For CsF (rock salt), the question is which share of Cs replaced by K gives a mean nearest-neighbour distance of 2.77 Å, with a tolerance of 0.02 Å. The runs use PET-MAD-S 1.6 in UPET. Calculations are available only at 0, 25, 50, 75 and 100 %.

The calculation at 50 %, the first in the series, gives 2.86 Å. Too high so far. A second run at 75 % is needed to see which way to go, and it gives 2.78 Å. The result is within the tolerance, and with that the search is complete after two runs.